The task is to find, among 9 crystals that contain tin, one with a transverse speed of sound of 1.653 km/s to within 0.050 km/s. Candidates are calculated one by one with PET-OMAD-S in UPET.

For all candidates the mean atomic mass is available in advance:

| candidate | structure | mean atomic mass (u) |
|---|---|---|
| Si9Ge2Sn | Cm | 43.1 |
| Li7Sn2 | Cmmm | 31.8 |
| GeSn4C | P3m1 | 93.2 |
| Si4Ge3Sn | Pm-3m | 56.1 |
| Y2GaSn2Bi | Amm2 | 115.7 |
| Si2Ge2SnC | I-4m2 | 55.4 |
| Sn4Sb3As | Pm-3m | 114.4 |
| CsSnP | P6_3mc | 94.2 |
| Ti2Sn | P6_3/mmc | 71.5 |

Within crystals that contain tin, earlier work shows that a lower transverse speed of sound is mostly found together with a higher mean atomic mass, and candidates are chosen accordingly.

The search begins with Si9Ge2Sn, which gives 3.596 km/s. The result exceeds the target. The next candidate is therefore Y2GaSn2Bi, whose mean atomic mass is higher at 115.7 u, and it yields 1.605 km/s. Y2GaSn2Bi meets the target with 1.605 km/s, after two runs.